**Ga2AsP (Cm): dependence of the minimum direct gap on biaxial strain in the (010) plane**

The aim is to find the biaxial strain in the (010) plane at which the minimum direct gap of Ga2AsP (Cm) equals 1.83 eV to within 0.03 eV. Calculations were performed with HSE06 in VASP. All crystal structures were relaxed beforehand with r2SCAN. Within this data set, the setting takes the values 0, +1, +2 and +3 % only.

Starting at +3 %, the calculation gives 1.39 eV. An end setting was used first and its value is too low. Only one side is left to search, and +1 % comes next, with 1.84 eV. With this result inside the tolerance, the search is complete. It required two runs.